### Matching a required effective electron mass within a set of crystals that contain antimony

Calculations with HSE06 in VASP were run on one candidate at a time to find which of 13 crystals that contain antimony had an effective electron mass of 0.573 mₑ, within 0.010 mₑ. Earlier calculations had already given minimum direct gap for every candidate. These values are listed below.

\begin{tabular}{lrr}
\hline
candidate & structure & minimum direct gap (eV) \\
\hline
HfIrSb & half-Heusler & 1.848 \\
AgSbSeS & R3m & 1.312 \\
Ga3InSb4 & P-43m & 0.445 \\
BaSrScSbO6 & R3 & 5.598 \\
RbGaSbH & P3m1 & 1.378 \\
ZnSiSbP & I2\_12\_12\_1 & 1.110 \\
CsZnSb & P-6m2 & 1.147 \\
Al2SbAs & P3m1 & 0.993 \\
Al4Sb2AsP & Cm & 1.682 \\
Ba2BiSbO6 & R-3 & 4.003 \\
B8SbAsP6 & Amm2 & 1.839 \\
ZnSiSbAs & I2\_12\_12\_1 & 1.064 \\
MgGeSb2 & I-42d & 0.943 \\
\hline
\end{tabular}

Candidates were picked using a trend seen in earlier results for crystals that contain antimony, where those with a larger minimum direct gap mostly showed a larger effective electron mass. Starting with ZnSiSbAs, the result was 0.113 mₑ. Since the last result fell short of the target, BaSrScSbO6 was tried next, as its minimum direct gap of 5.598 eV was larger. It gave 0.577 mₑ. This crystal met the tolerance, and the search ended with it. In total, two runs were made.